The task is to find the biaxial strain in the (001) plane that gives Al2AsP (P-4m2) a minimum direct gap of 1.945 eV, to within 0.010 eV. The minimum direct gap is calculated with HSE06@PBE in GPAW. A separate relaxation with PBE supplied the crystal structures. Runs are possible at -2.4, -1.2, 0, +1.2 and +2.4 % and at no other setting.

The search starts at 0 %, where the value is 2.173 eV. The value exceeds the target. To learn the direction, we try +1.2 %, which gives 2.073 eV. The last two runs define a straight line. It meets the target at roughly +2.7 %, so the next run is at +2.4 %. The value is 1.948 eV. This lies within the tolerance. The search ends here.

The table below lists all runs described above in the order in which they were made.

```json
[
  {"strain (%)": 0, "minimum direct gap (eV)": 2.173},
  {"strain (%)": 1.2, "minimum direct gap (eV)": 2.073},
  {"strain (%)": 2.4, "minimum direct gap (eV)": 1.948}
]
```